# Search over biaxial strain in the (0001) plane for the target volume per atom of MgZnCd2O4 (P3m1)

At which biaxial strain in the (0001) plane does the volume per atom of MgZnCd2O4 (P3m1) reach 13.47 Å³, within 0.04 Å³? We answer this with MACE-MPA-0+D3(BJ) calculations in MACE 0.3.16. The search is limited to the settings -4.5, -3, -1.5 and 0 %.

We start at -1.5 % and obtain 13.97 Å³. Because stretching a crystal usually gives it more volume, a result that is too high points to -3 % as the next setting. That run gives 13.71 Å³. A straight line through the two latest results meets the target near -4.4 %, so the next run uses -4.5 % and returns 13.45 Å³. With the result inside the tolerance around the target of 13.47 Å³, the search finishes after three runs.